## Search for a prescribed density among crystals of two elements

The target is a density of 7.616 g/cm³ within 0.200 g/cm³. Candidates are 13 crystals of two elements, calculated successively with r2SCAN+D3(BJ) in VASP 6.6.1.

The table gives the known mean atomic mass of every candidate.

| candidate | structure | mean atomic mass (u) |
|---|---|---|
| Mg2Ge | antifluorite | 40 |
| GaSe | P6_3/mmc | 74 |
| BaI2 | Pnma | 130 |
| MoN | WC type | 55 |
| ZrBr4 | P2/c | 82 |
| SnTe2 | R-3m | 125 |
| In2Se3 | R3m | 93 |
| TaSe5 | Cmcm | 96 |
| SnSe2 | R3m | 92 |
| LaIn3 | Cu3Au type | 121 |
| MgS | rock salt | 28 |
| SiSe2 | Ibam | 62 |
| BiS2 | P6_3/mmc | 91 |

Earlier results show that crystals of two elements with a higher mean atomic mass mostly have a higher density. The selection follows this trend.

We start with Mg2Ge, whose density comes out as 3.197 g/cm³. This is too low, so a crystal with a higher mean atomic mass follows: LaIn3 (121 u), giving 7.556 g/cm³. This crystal is the one sought, and the search ends.